The question is which of 14 crystals that contain carbon has a mean nearest-neighbour distance of 2.232 Å, within 0.020 Å. I calculate the mean nearest-neighbour distance with optB88-vdW in CP2K, one candidate at a time.

Here is the known mean atomic mass of every candidate.

```
candidate   structure  mean atomic mass (u)
Hf2C        CdI2 type                 123.0
GePb2C          P-4m2                 124.8
Si4SnC5            Cm                  29.1
HfTaC2           R-3m                  95.9
ZrNb3Al2C2       P3m1                  56.0
CaCN2            R-3m                  20.0
TaNbCN             Cm                  75.0
Lu3InC          Pm-3m                 130.3
ZrRu3C          Pm-3m                  81.3
WC            WC type                  97.9
TaNbCN            R3m                  75.0
HfW2CN2          P3m1                  97.7
Zn2Ga2C3          R3m                  43.7
TiNbAlC         P-3m1                  44.9
```

Earlier results for crystals that contain carbon show that those with a higher mean atomic mass mostly have a larger mean nearest-neighbour distance, and I use that to guide the choice.

1. First comes Lu3InC. Its mean nearest-neighbour distance is 2.574 Å.
2. That is too high, so I take a crystal with a lower mean atomic mass next: ZrRu3C, whose mean atomic mass is 81.3 u. It gives 2.225 Å.

That is within the tolerance, so this is the crystal the search was for.